## Which of the crystals of three elements has the wanted band gap

This search runs through 10 crystals of three elements, one calculation at a time, until one has a band gap of 4.4 eV, within 0.2 eV. All calculations use GLLB-SC in GPAW 26.7.0. Before these calculations, each structure was relaxed with another method, r2SCAN.

We already know the mean atomic mass of all candidates. The table lists it.

```
candidate     structure  mean atomic mass (u)
Ga2HgS4            Ama2                 66.90
SnSiO4             Pmma                 35.13
Pb4TeSe3          Pm-3m                149.16
Cd5HgS6              Cm                 79.58
In6WO12             R-3                 56.04
Ge2SnS3              Cm                 60.02
LiNbO3              R3c                 29.57
HfZnN2             P3m1                 67.97
LiMgN      half-Heusler                 15.08
GeClF            P4/nmm                 42.36
```

Previous results for crystals of three elements point to a pattern. Those with a higher mean atomic mass tend to have a smaller band gap, and this pattern steers the search.

First in line is Ge2SnS3, with a result of 0.5 eV. Since the value falls short, the search moves to LiMgN, whose mean atomic mass of 15.08 u is lower. It gives 4.7 eV. Joining the last two results with a straight line points to a mean atomic mass near 18.29 u. The closest remaining candidate is LiNbO3, at 29.57 u, which yields 6.1 eV. The result for LiNbO3 moved away from the target, against the rule of thumb, so the mean atomic mass is not all that counts. The search goes on. To bring the value down toward the target, we take In6WO12, with a higher mean atomic mass of 56.04 u. Its result is 4.1 eV. Following a straight line through the latest pair of results gives a mean atomic mass of about 52.07 u. At 42.36 u, GeClF is the closest candidate left, and it gives 4.3 eV. The target of 4.4 eV has now been reached closely enough, and this crystal ends the search after five runs.